Sought: a crystal, out of 14 single layers, whose electron affinity is within 0.040 eV of 4.260 eV. Method: PBE. Program: the unnamed code. One candidate per run.

For each candidate, the band gap from earlier calculations is as follows.

\begin{tabular}{lr}
\hline
candidate & band gap (eV) \\
\hline
Bi2Sb2Te3S3 & 0.7 \\
CoC2S2N2 & 0.0 \\
Ti2PtSe3S3 & 0.1 \\
Bi2Sb2Te3SeS2 & 0.6 \\
Au2HgSiS4 & 1.0 \\
Sc2SnTe4 & 0.6 \\
ZrSeS & 0.6 \\
MoS2 & 1.7 \\
Sc2Sb2Te3SeS2 & 0.7 \\
BiSb3Te4Se2 & 0.7 \\
MgCl2 & 6.0 \\
Au2SO4 & 1.7 \\
MnPO3 & 1.4 \\
Bi2Sb2Te2SeS3 & 0.4 \\
\hline
\end{tabular}

Earlier results for single layers show that those with a larger band gap mostly have a smaller electron affinity. This guides the choice of candidates.

Starting with Bi2Sb2Te3SeS2 gives 4.748 eV.

Since the result exceeds the target, the search turns to MoS2, whose band gap is larger, at 1.7 eV. Its result is 4.285 eV.

With a deviation from 4.260 eV inside the tolerance, this crystal is the one sought.